For W3MoO12 (P4), the biaxial strain in the (001) plane is varied until the mean nearest-neighbour distance equals 1.824 Å within 0.001 Å. All runs use PBEsol in VASP 6.6.1. The available settings are limited to -2, -1, 0, +1 and +2 %.

A first run at 0 % gives 1.827 Å. So far the result is too high. It is known that stretching a crystal usually moves its atoms apart. The next setting was therefore -1 %, which gave 1.824 Å. The target is reached within the tolerance, and the search is stopped.